Searching crystals that contain sulfur for a given longitudinal speed of sound

One of 14 crystals that contain sulfur is to be found whose longitudinal speed of sound is 4.417 km/s, to within 0.090 km/s. PET-OMat-S calculations in UPET treat one candidate at a time.

For all candidates, the mean atomic mass is already available:

```
candidate	structure	mean atomic mass (u)
AgBiS	Pnma	116
Mg3Zn3Se4S2	P-4m2	54
SnS2	Pa-3	61
Cd4SnSe3S2	R-3m	87
Zn3Hg5SeS7	P3m1	94
CdNiS2	R3m	59
AlInS3	R3c	48
Cd2HgSe2S	I-4m2	103
InCuSeS	C2	72
Mg3ZnBe2Cd2S8	P2	40
Cr3AlCd2S8	R-3m	47
In4CdP4S	R3m	73
Zn2HgSe2S	I-4m2	87
Ta2SeSN2	P4mm	83
```

For crystals that contain sulfur, a higher mean atomic mass has mostly gone with a lower longitudinal speed of sound in earlier results, and the choice follows this.

The search starts with Cr3AlCd2S8, which gives 5.381 km/s.

Too high, so next a crystal with a higher mean atomic mass: InCuSeS, at 72 u. It gives 3.986 km/s.

A straight line through the last two results puts the target at a mean atomic mass of about 64 u. Of those left, SnS2 (61 u) is nearest and gives 4.650 km/s.

After three runs, the search ends without a match. The results so far and the rule that guided the search put the wanted mean atomic mass between 61 u and 72 u, but no untried candidate falls in that range. The closest result was that of SnS2, at 4.650 km/s.